We seek the share of O replaced by Se for which the calculated lattice parameter c of PdO (P4_2/mmc) equals 6.705 Å within 0.010 Å. All runs use MACE-MPA-0 in MACE. For this question, the available settings are 0, 25, 50, 75 and 100 % only.

The first run, at 25 %, gives 5.874 Å. With the value below the target and no trend yet known, the next run is at 0 %. It yields 5.385 Å. The last two results, joined by a straight line, meet the target at about 67 %. At 75 %, the available setting closest to this, the result is 6.671 Å. The value moved toward the target without reaching it, so we continue to 100 %. The result is 6.705 Å. This is within the tolerance, so the search ends.